# Search over pressure for a chosen lattice parameter c of SiSnPbC (R3m)

Target: a lattice parameter c of 52.2232 Å for SiSnPbC (R3m), within 0.0800 Å. Calculations with rev-vdW-DF2 in VASP search over pressure. The search is limited to runs at 0, 1.5, 3 and 4.5 GPa.

Run one: 0 GPa, with 52.8430 Å. So far the result is too high, and pressure usually shortens the lattice parameters. The search therefore moves to 3 GPa: 51.6042 Å. A straight line through the last two runs reaches the target at about 1.5 GPa. The nearest available setting, 1.5 GPa, gives 52.1992 Å. That is close enough to 52.2232 Å, within tolerance, so no further run is made.